Using LDA in SIESTA, I looked for the strain along [11-20] under uniaxial stress that brings the band gap of BN (P6_3/mmc) to 3.227 eV, to within 0.005 eV. Keep in mind that we can run it at -2, -1, 0, +1 and +2 %, and at no other setting.

The first run was at 0 %, with a result of 3.248 eV. This is above the target, but a single run doesn't show which way to move. A second run at -1 % gave 3.262 eV.

Since the last step took the result further from the target, the next run was at +2 %, in the opposite direction. It gave 3.188 eV. The target is between what 0 % and +2 % gave, so I chose +1 % in between. That gave 3.225 eV. This result is close enough to 3.227 eV, so no further runs are needed. The search took four runs in total.

The table below lists every run from the steps above, in the order they were done.

| strain (%) | band gap (eV) |
|---|---|
| 0 | 3.248 |
| -1 | 3.262 |
| 2 | 3.188 |
| 1 | 3.225 |